We search 13 films with (100) faces for one with a work function of 3.669 eV, within 0.040 eV. Each candidate is calculated in turn with PBE in GPAW 26.7.0. Here are the mean nearest-neighbour distances of the candidates, from calculations done before.

| candidate | crystal structure | film | mean nearest-neighbour distance (Å) |
|---|---|---|---|
| Co2ReWP2(100) | Pmn2_1 | 5.7 Å | 2.267 |
| HfTiSi2(100) | – | 7 Å, Hf at the surface | 2.687 |
| WP2(100) | C2/m | 3.7 Å | 2.440 |
| Zr2TiNbSi4(100) | – | 8 Å, Nb at the surface | 2.515 |
| TiNbSi2(100) | Immm | 3.6 Å | 2.545 |
| NbSiAs(100) | P4/nmm | 3.5 Å | 2.523 |
| GaSb(100) | I-4m2 | 11.1 Å | 2.892 |
| Al4CuRh(100) | I422 | 6.0 Å | 2.483 |
| LiFeAs(100) | P4/nmm | 5.7 Å | 2.425 |
| VReSi4(100) | C2/m | 3.9 Å | 2.516 |
| NbP(100) | I4_1md | 10.0 Å | 2.480 |
| HfSi2(100) | Fddd | 6.3 Å | 2.569 |
| ZrGe(100) | Pnma | 3.5 Å | 2.673 |

For films with (100) faces, earlier results suggest that as the mean nearest-neighbour distance rises, the work function tends to fall. That helps in choosing which candidate to try.

The first candidate is LiFeAs(100), and its work function comes out as 3.999 eV. The result is above the target. Next is NbSiAs(100), with a larger mean nearest-neighbour distance of 2.523 Å, which gives 4.274 eV. The result for NbSiAs(100) moved away from the target, against the rule of thumb. So the mean nearest-neighbour distance is not all that counts. We continue the search. We need a lower value, so we choose HfTiSi2(100) with its larger mean nearest-neighbour distance of 2.687 Å. It gives 3.661 eV. This crystal meets the target of 3.669 eV, so the search stops after three runs.